Using Quantum ESPRESSO 7.5 with rev-vdW-DF2, we change the pressure for Ga2GeBi2Te7 (P3m1) until its mean nearest-neighbour distance lies within 0.0030 Å of 2.8819 Å. Only 0, 1.5, 3 and 6 GPa are available as settings for the runs.

The run at 0 GPa comes first and returns 2.9533 Å.

The current result is too high. Because pressure usually brings the atoms closer together, the step goes to 1.5 GPa. It gives 2.9370 Å.

A straight line through the last two results points to roughly 6.6 GPa. We take 6 GPa, the nearest setting available, and get 2.8837 Å.

The result is close enough to 2.8819 Å, and the search ends here.